Our question concerns TiAl (P4/mmm): for which uniaxial strain along z is its pressure equal to -2.9 GPa, within a tolerance of 0.1 GPa? We answer it by calculation, using the unnamed plane-wave code with r2SCAN. It should be kept in mind that runs are possible at +0.5, +1, +1.5, +2, +2.5 and +3 % and at no other settings.

Our starting point is +0.5 %, which gives -0.6 GPa.

The current value is too high. From physics we expect the following: stretching a crystal lowers the pressure in it. Following this, we continue with +1.5 % and obtain -1.7 GPa.

Assuming a straight line through the two most recent points, we expect the target at about +2.59 %. The run at +2.5 %, the nearest available setting, gives -2.8 GPa.

This is within the tolerance of the target, so the search ends here after three runs.